This entry searches 13 films with (001) faces that contain tellurium for one whose surface energy is 0.218 J/m² to within 0.040 J/m². Candidates are calculated one after another with PET-OMAD-S, using UPET. Earlier calculations have already provided the mean nearest-neighbour distance of every candidate, summarised in the table that follows.

| candidate | crystal structure | film | mean nearest-neighbour distance (Å) |
|---|---|---|---|
| PdPtTe4(001) | P2_1/c | 9.8 Å | 2.686 |
| Cs2Te(001) | Pnma | 11.4 Å | 3.648 |
| InTe(001) | rock salt | 15.4 Å | 3.037 |
| Hf5Te4(001) | I4/m | 5.7 Å | 2.852 |
| ZrTe(001) | Pnma | 14.0 Å | 2.856 |
| PbTe(001) | rock salt | 19.3 Å | 3.090 |
| GeTe(001) | rock salt | 10.7 Å | 2.744 |
| Ta4InTe4Se4(001) | F-43m | 5.5 Å | 2.610 |
| Te(001) | Pm-3m | 12.8 Å | 3.082 |
| LaTe(001) | rock salt | 6.4 Å | 3.156 |
| SnTe2(001) | Pa-3 | 11.2 Å | 2.870 |
| Pb3Te2Se(001) | Immm | 6.7 Å | 3.071 |
| ReTeS(001) | F-43m | 10.2 Å | 2.452 |

Among films with (001) faces that contain tellurium, a larger mean nearest-neighbour distance has generally gone together with a lower surface energy in earlier results, which helps to decide which candidate to try.

1. First to be calculated is Te(001), which comes out at 0.130 J/m².
2. That is too low, so a crystal with a smaller mean nearest-neighbour distance is chosen next: InTe(001), whose mean nearest-neighbour distance is 3.037 Å. It gives 0.218 J/m².

The result lies within the allowed deviation from the target, and this crystal ends the search.